### Locating a required band gap among crystals that contain tin

Task: search 11 crystals that contain tin for a band gap of 1.96 eV within 0.20 eV, running HSE06 in the unnamed plane-wave code for one candidate at a time. The structures had been relaxed beforehand with a different method, r2SCAN. The candidates, with their known mean atomic mass:

| candidate | structure | mean atomic mass (u) |
|---|---|---|
| PtSnSe4 | Imma | 104.95 |
| CaCdSn2P4 | I-4 | 64.23 |
| AuSnSb | P2_13 | 145.81 |
| TiSnS4 | I-4 | 49.14 |
| SrCdSn2P4 | I-4 | 70.17 |
| Si7Sn3 | R3m | 55.27 |
| Cu4AgSn | F-43m | 80.13 |
| MgCdSn2P4 | I-4 | 62.25 |
| MgSiSnO5 | Amm2 | 31.39 |
| SnO2 | P4_2/nmc | 50.24 |
| HfSnO4 | Pnc2 | 60.20 |

Earlier results for crystals that contain tin show that a higher mean atomic mass mostly goes with a smaller band gap. This guides the choice. The first candidate is SrCdSn2P4, with a band gap of 0.98 eV. This is too low, so a crystal with a lower mean atomic mass comes next: TiSnS4, with a mean atomic mass of 49.14 u. It gives 1.95 eV. Its value matches 1.96 eV within the tolerance, so this is the crystal looked for.